Our target is an ionisation energy of 6.40 eV, within 0.10 eV, among 13 films that contain oxygen. Candidates are calculated one at a time with LAK in VASP. All structures were taken from an earlier relaxation with PBE. Each candidate's band gap is already available from earlier calculations, and we list these values here.

| candidate | crystal structure | film | band gap (eV) |
|---|---|---|---|
| NiWO4(001) | P2/c | 9.9 Å | 1.98 |
| CdSnO3(001) | Pnma | 5.6 Å | 1.29 |
| CaPbO2(100) | Pmma | 9.8 Å | 1.75 |
| Ag2O(111) | Pn-3m | 11.1 Å | 0.63 |
| Ag2SO4(001) | Fddd | 12.3 Å | 1.80 |
| Al2O3(10-11) | R-3c | 6.0 Å | 5.73 |
| HfTiO4(100) | P-42_1m | 9.5 Å | 3.46 |
| Ag2CO3(001) | P2_1/m | 15.0 Å | 1.17 |
| ZnSn2O5(001) | Cmcm | 10.4 Å | 1.18 |
| Y2Si3N4O3(100) | P-42_1m | 3.8 Å | 3.00 |
| AlPO4(001) | P2_1 | 13.5 Å | 4.97 |
| Mg2TiSiO6(0001) | – | 9 Å, Si at the surface | 4.01 |
| TaAlO4(110) | C2/m | 7.2 Å | 4.58 |

In earlier results for films that contain oxygen, candidates with a larger band gap mostly also had a higher ionisation energy, so we let the band gap steer the search.

For CdSnO3(001), the first candidate, we obtain 6.56 eV.

This is too high, so we turn to a crystal with a smaller band gap: Ag2CO3(001), whose band gap is 1.17 eV. It gives 6.43 eV.

This is within the tolerance of the target value, so this crystal is the one we were looking for, found after two runs.